The task is to find which of 12 cadmium-doped crystals has a change in volume per atom of 5.26 %, within 0.10 %. The change in volume per atom is calculated one candidate at a time with SevenNet-0 in SevenNet.

Earlier calculations give the distance to the site's neighbours for every candidate, listed here:

```
candidate	crystal structure	defect	mean distance to neighbours (Å)
Si3N4	P31c	Cd-doped, cell of 28 atoms	2.13
Sc3AlN4	R-3m	Cd-doped, cell of 32 atoms	2.30
MnGaCo2	Heusler	Cd-doped, cell of 32 atoms	2.59
Al2GaInO6	R3	Cd-doped, cell of 40 atoms	2.26
GaInSb2	P-4m2	Cd-doped, cell of 32 atoms	2.84
Cu8AgN3	Cmmm	Cd-doped, cell of 24 atoms	2.70
AlGa2P3	P3m1	Cd-doped, cell of 36 atoms	2.53
Al3GaO6	R3	Cd-doped, cell of 40 atoms	2.26
Li3Sb	P6_3/mmc	Cd-doped, cell of 24 atoms	3.02
AlIn2Sb2As	P3m1	Cd-doped, cell of 24 atoms	2.78
ZnGeP2	I-42d	Cd-doped, cell of 40 atoms	2.54
Sc2GaInN4	I4/mmm	Cd-doped, cell of 32 atoms	2.38
```

A helpful pattern from earlier work on cadmium-doped crystals is that those with a larger distance to the site's neighbours mostly have a smaller change in volume per atom. We can use that to decide which candidate to try.

I started with Cd-doped Al2GaInO6, which gives 4.49 %. Since the value falls short, the next candidate is Cd-doped Si3N4, whose distance to the site's neighbours of 2.13 Å is smaller. The result is 5.23 %. This is close enough to the target of 5.26 %, so the search ends here, after two runs.